Problem: which of 12 crystals that contain gallium has a band gap of 3.71 eV within 0.10 eV? The band gap is calculated one candidate at a time with rSCAN in VASP 6.6.1. The atomic positions and cell shapes come from an earlier relaxation with PBEsol.

The mean atomic mass of each candidate is already known and is listed below.

```
candidate,mean atomic mass (u)
Sc2GaInO6 (P-3m1),37.04
Sc2NbVGa4Sb4 (C222),83.31
AlGaIn2N4 (Cm),47.80
Al2GaN3 (P6_3mc),27.62
Al4GaSbAs4 (R3m),59.91
YSc3GaN5 (Cm),36.35
Ga2PN (P3m1),46.11
BaGa2CdPd (P4/nmm),99.12
AlGaIn2Sb4 (P-42m),101.67
YGaN2 (P-4m2),46.66
Ga2O3 (R-3c),37.49
Ga2Ir (P4/mmm),110.56
```

The choice is guided by earlier results for crystals that contain gallium, in which a higher mean atomic mass was mostly accompanied by a smaller band gap. The first candidate is YSc3GaN5, with a band gap of 0.87 eV. The value is below the target, which calls for a lower mean atomic mass. Al2GaN3, at 27.62 u, gives 3.75 eV. This crystal is the one sought, and the search ends after two runs.